## Finding the pressure at which PbS (rock salt) reaches a target density

Using the unnamed code with PBEsol, we search for the pressure that gives PbS (rock salt) a density of 7.80 g/cm³, accepting any result within 0.04 g/cm³ of this value. Runs are available at 0, 0.7, 1.5 and 7.5 GPa and at no other setting.

At 0 GPa, the starting point of the search, the result is 7.73 g/cm³.

As the current result is too low and pressure raises the density, the search continues on the side this indicates, with 1.5 GPa. That run gives 7.91 g/cm³.

From a straight line through the last two points, the target should lie at about 0.58 GPa. The closest setting that can be used is 0.7 GPa, which yields 7.82 g/cm³.

Since this falls inside the tolerance, the search ends, after three runs in total.